Matching a wanted maximum atomic spin moment within films that contain indium

We search 9 films that contain indium for a maximum atomic spin moment of 4.384 μB, within 0.100 μB, calculating one candidate at a time with PBE in VASP.

Earlier calculations give the density of states near the Fermi level of each candidate:

```
candidate           crystal structure                    film  DOS within 0.2 eV of the Fermi level (states/eV per atom)
MnInNi2(110)                  Heusler                   4.3 Å                                                        0.7
MnAlInCu(110)                    P4mm                   6.3 Å                                                        0.6
InNi3(111)                 Cu3Au type                   6.5 Å                                                        1.2
Sc4V3In2N9(10-10)                   –  8 Å, In at the surface                                                        0.3
Mn2In4Te3Se3(110)                   –  9 Å, Mn at the surface                                                        0.4
InNi2(001)                          –  7 Å, Ni at the surface                                                        1.0
Al3In2Co5Cu5(100)                   –  7 Å, In at the surface                                                        0.9
Mn3Ga2InNi6(10-10)              P-3m1                  10.8 Å                                                        0.7
TiIn(11-20)                   WC type                   7.7 Å                                                        1.1
```

Previous work on films that contain indium shows that their densities of states near the Fermi level and maximum atomic spin moments mostly move in opposite directions, which guides the selection.

The calculation for InNi3(111), the first candidate, gives 0.403 μB. The result is below the target. We turn to Mn2In4Te3Se3(110), whose density of states near the Fermi level is lower at 0.4 states/eV per atom, and obtain 4.368 μB. Its value matches the target of 4.384 μB within the tolerance, so this is the crystal the search looked for.